## Required biaxial strain in its plane for a target mean nearest-neighbour distance in ZrS2 (single layer)

Task: find the biaxial strain in its plane at which the mean nearest-neighbour distance of ZrS2 (single layer) reaches 2.5565 Å, within 0.0010 Å. Calculations use PBEsol in Quantum ESPRESSO. The run grid is fixed at -1, 0, +1 and +2 %. Points between these settings cannot be run.

At 0 %, the first calculation gives 2.5489 Å. The last result was too low. The next step follows because stretching a crystal usually moves its atoms apart. It is +1 %, which gives 2.5563 Å. The target was 2.5565 Å. This result is within the tolerance, so the search stops.